Selecting a crystal by effective hole mass among crystals of three elements

Which of 9 crystals of three elements has an effective hole mass of 2.1 mₑ, within 0.1 mₑ? The effective hole mass is calculated with r2SCAN in the unnamed code, one candidate at a time.

Earlier calculations give the minimum direct gap for each candidate, as listed below.

| candidate | structure | minimum direct gap (eV) |
|---|---|---|
| Al3AsP2 | P-4m2 | 1.82 |
| Al5InSb6 | P31m | 1.23 |
| Al3InN4 | P3m1 | 1.86 |
| Zn3BeS4 | P-43m | 3.39 |
| Zn3CdS4 | P3m1 | 2.09 |
| Be4CdTe5 | I-4m2 | 2.17 |
| NaLuS2 | R-3m | 3.67 |
| Sr3CaO4 | Pm-3m | 3.82 |
| YTaO4 | Cmc2_1 | 4.36 |

For crystals of three elements, earlier results indicate that the effective hole mass is mostly larger where the minimum direct gap is larger, which informs the choice of candidate.

The first candidate is Zn3BeS4, with an effective hole mass of 0.5 mₑ. Since the result is too low, YTaO4 is chosen for its larger minimum direct gap (4.36 eV). It gives 2.1 mₑ. Here the result falls within the tolerance, identifying this crystal as the one looked for.